Among 12 crystals of four elements, we seek one whose transverse speed of sound is 1.2 km/s, within 0.1 km/s. Calculations with SevenNet-l3i5 in SevenNet check the candidates one at a time. The mean atomic mass of every candidate is already known. The table lists it.

```json
[
  {"candidate": "Na2LiRh3O6", "structure": "C2/m", "mean atomic mass (u)": 38.14},
  {"candidate": "AuPdSnSb", "structure": "P3m1", "mean atomic mass (u)": 135.97},
  {"candidate": "BaSrHgP2", "structure": "Cmc2_1", "mean atomic mass (u)": 97.50},
  {"candidate": "AlCoCuIr", "structure": "P3m1", "mean atomic mass (u)": 85.42},
  {"candidate": "Mn4FeNiB4", "structure": "C2/m", "mean atomic mass (u)": 37.75},
  {"candidate": "TaRuPb2O6", "structure": "Fm-3m", "mean atomic mass (u)": 79.24},
  {"candidate": "ZrAlWC", "structure": "P3m1", "mean atomic mass (u)": 78.51},
  {"candidate": "Mg3GaInO6", "structure": "R3m", "mean atomic mass (u)": 32.13},
  {"candidate": "Zr2HfNbN4", "structure": "I-4m2", "mean atomic mass (u)": 63.73},
  {"candidate": "Al3GaSb2As2", "structure": "Pmm2", "mean atomic mass (u)": 68.00},
  {"candidate": "Ba2HfPbO6", "structure": "Fm-3m", "mean atomic mass (u)": 75.63},
  {"candidate": "MgBePb2As4", "structure": "I-4", "mean atomic mass (u)": 93.43}
]
```

Among crystals of four elements, a higher mean atomic mass mostly goes with a lower transverse speed of sound, according to earlier results. The search uses this to pick the next candidate.

Ba2HfPbO6 comes first. It gives 3.0 km/s.

The result is above the target. We turn to a crystal with a higher mean atomic mass: AuPdSnSb, at 135.97 u. Its result is 1.2 km/s.

This crystal is the one that was sought, and the search stops.